Task: find the strain along [100] under uniaxial stress at which HfVRe (Imma) has a volume per atom of 16.483 Å³ ± 0.007 Å³, using PET-MAD-S 1.6 in UPET 0.3.1. The available settings are -1, 0, +1 and +2 %, and no others.

The run at 0 % comes first and returns 16.526 Å³. The current result is too high. Because stretching a crystal usually gives it more volume, the step goes to −1 %. It gives 16.485 Å³. That meets the target 16.483 Å³ within the tolerance. Search complete after two runs.